The question is at which strain along [001] under uniaxial stress the minimum direct gap of MgZnO2 (P4mm) reaches 4.57 eV, within 0.01 eV. Calculations with HSE06@PBE in GPAW provide the answer. The underlying structures are those obtained from an earlier relaxation with PBEsol. Calculations are available only at -1.5, -0.75, 0, +0.75 and +1.5 %, so the search is confined to these settings.

The first calculation, at 0 %, gives 4.61 eV. The result lies above the target. To find out which way to go, a further run at -1.5 % was performed, which gives 4.69 eV. From the last two runs, a linear estimate puts the target at roughly +0.75 %. The closest setting that can be used is +0.75 %, where the value is 4.57 eV. This is close enough to the target of 4.57 eV, and the search ended after three runs.